## The mean nearest-neighbour distance of crystals that contain arsenic: a search for a target value

Calculations with PBE in VASP are used to identify which of 9 crystals that contain arsenic reaches a mean nearest-neighbour distance of 2.5290 Å, within 0.0080 Å, by taking the candidates one at a time.

The mean atomic mass is already known for every candidate, and the table below lists it.

| candidate | mean atomic mass (u) |
|---|---|
| AlGaIn2As3P (R3m) | 73 |
| Al2In4As5N (Cm) | 75 |
| Al2Ga3As5 (R3m) | 64 |
| Al2Ga2InSbAs4 (Cm) | 73 |
| AlGa3As4N8 (P-4) | 40 |
| Ga5Sb2As3 (Imm2) | 82 |
| Al4Ga2SbAs4P (C222) | 58 |
| Sr3Hg3As2P (P-6) | 116 |
| Ga4Sb3As (P-43m) | 90 |

Since earlier results for crystals that contain arsenic show that a higher mean atomic mass mostly goes with a larger mean nearest-neighbour distance, the mean atomic mass of each candidate serves as a guide in choosing which one to try. The search begins with AlGa3As4N8, which yields 1.9280 Å. That result is too low, so a crystal with a higher mean atomic mass comes next: Ga5Sb2As3, whose mean atomic mass is 82 u. It gives 2.5240 Å. For Ga5Sb2As3 we obtain 2.5240 Å, close enough to 2.5290 Å, so the search is complete after two runs.